Among 12 crystals that contain tantalum, which one comes to a density of states near the Fermi level of 1.4 states/eV per atom, within 0.1 states/eV per atom? To find out, AM05 calculations are run in SIESTA, one crystal at a time. For every candidate the mean atomic mass is known in advance. It is given in the table below.

| candidate | structure | mean atomic mass (u) |
|---|---|---|
| TaAl2 | fluorite | 78 |
| TaN | P-62m | 97 |
| HfTa3C4 | Pm-3m | 96 |
| Ta3NbN2 | P3m1 | 111 |
| Ta3AlRu2 | P4/mmm | 129 |
| TaB | rock salt | 96 |
| TaNb | Cmme | 137 |
| Ta2GaC | P6_3/mmc | 111 |
| TaAg3 | Cu3Au type | 126 |
| TiTa2NbV2C4 | Pm | 65 |
| Ta3VN2 | P3m1 | 104 |
| Ta2NbCN2 | P-6m2 | 82 |

To choose among the candidates, we use what earlier results show for crystals that contain tantalum: a higher mean atomic mass mostly comes with a higher density of states near the Fermi level.

We start with Ta3NbN2. Its density of states near the Fermi level comes out as 0.4 states/eV per atom. That is below the target, so the next candidate has a higher mean atomic mass: Ta3AlRu2, at 129 u. It gives 0.7 states/eV per atom. Below the target. Next is TaNb, with a mean atomic mass of 137 u, which is higher. The calculation gives 1.4 states/eV per atom. Since this lies within the tolerance, the search ends with this crystal.